I want to find the biaxial strain in the (0001) plane at which MnGeO3 (R-3) has a density of 5.223 g/cm³, within 0.008 g/cm³. For this I use PET-OMat-S in UPET 0.3.1. The runs I have available cover 0, +0.8, +1.6 and +2.4 % and nothing in between.

I begin at +0.8 %, which gives 5.277 g/cm³. The value so far is too high. Since stretching a crystal usually lowers its density, I move to +1.6 %, which gives 5.225 g/cm³. This is close enough to the target of 5.223 g/cm³, and the search ends after two runs.